## Which of the crystals that contain niobium has the wanted density

Goal: a density of 9.4 g/cm³, to within 0.2 g/cm³. The candidates are 11 crystals that contain niobium. PET-MAD-S 1.6 calculations in UPET 0.3.1 are run for one at a time. The table lists the known mean atomic mass of each candidate:

```
candidate,mean atomic mass (u)
TaNbAl2O8 (Cm),37.98
TaNbN2 (P-3m1),75.47
ZrNbRuC (P-6m2),74.30
TaNbO3 (Cm),64.37
Zr2Nb3C2N3 (I4mm),52.72
NbAlB4 (Pmmm),27.19
Li2NbSbO6 (R-3),32.45
Na2Nb3S6 (R32),47.01
TaNb5P6 (Amm2),69.28
TaNb3VN5 (R3m),58.06
TiNbCo4 (F-43m),62.75
```

For crystals that contain niobium, earlier results help. When the mean atomic mass is higher, the density is mostly higher as well. The choice follows this trend. The search begins with Li2NbSbO6. It gives 5.1 g/cm³. Below target, so the search turns to a higher mean atomic mass. TaNbO3 has 64.37 u and gives 9.3 g/cm³. Close enough. This is the crystal with a result near 9.4 g/cm³, and no more candidates are needed.